Using r2SCAN in VASP, calculate the minimum direct gap of 11 crystals of space group Pmc2_1 one by one until one comes to 2.7 eV within 0.1 eV. These calculations use geometries relaxed earlier with PBEsol.

The mean atomic mass of each candidate is already known:

```
candidate	mean atomic mass (u)
GaInN2	53.14
ScGaN2	35.67
ZnCdO2	52.45
Mg3ZnSi2O8	23.03
Ge2SeS	64.07
Sn2SeS	87.11
YGaN2	46.66
ZnCdSeS	72.21
Al2AsP	39.96
ScAlN2	24.99
GaAlN2	31.18
```

For crystals of space group Pmc2_1, a higher mean atomic mass has mostly gone with a smaller minimum direct gap in earlier results. This guides the choice here.

For Sn2SeS, taken first, the calculated minimum direct gap is 0.5 eV. Result below target. Next candidate GaInN2, whose mean atomic mass of 53.14 u is lower. It gives 0.9 eV. That is below the target. Moved to a lower mean atomic mass with ScAlN2, at 24.99 u. Result: 2.7 eV. This is the crystal sought (target 2.7 eV). Search stopped after three runs.